Finding a crystal with a wanted maximum zone-centre phonon frequency without LO shift among crystals of space group Imm2 that contain sulfur

We searched 12 crystals of space group Imm2 that contain sulfur for a maximum zone-centre phonon frequency without LO shift of 269 cm⁻¹ within 10 cm⁻¹, calculating one candidate at a time with MACE-MPA-0 in MACE.

The table lists the volume per atom of each candidate, taken from earlier calculations.

| candidate | volume per atom (Å³) |
|---|---|
| BaSrSn2S6 | 25.4 |
| Sn5Se2S3 | 27.5 |
| Cd5TeSeS3 | 28.9 |
| Zn2Hg2PbS5 | 25.1 |
| Mg7Se6S | 26.6 |
| ScGa2InS6 | 22.1 |
| Ge3SnSe2S2 | 25.4 |
| CdHg2Se2S | 29.4 |
| TiNiS2 | 14.9 |
| Sr2TaS2O2 | 19.8 |
| CdHg2S3 | 26.9 |
| Sr2IrS2O2 | 19.0 |

Earlier results for crystals of space group Imm2 that contain sulfur show that those with a larger volume per atom mostly have a lower maximum zone-centre phonon frequency without LO shift, which guides the choice.

We start with Sr2IrS2O2, which gives 578 cm⁻¹.

Since the value is too high, we pick CdHg2Se2S with its larger volume per atom (29.4 Å³) and obtain 222 cm⁻¹.

A linear estimate from the last two results points to a volume per atom near 28.0 Å³, so we take Sn5Se2S3 (27.5 Å³), the nearest remaining, and get 226 cm⁻¹.

Too low. Next is Ge3SnSe2S2, with the smaller volume per atom of 25.4 Å³, giving 275 cm⁻¹.

The result is within tolerance, so this is the crystal sought, and the search ends after four runs.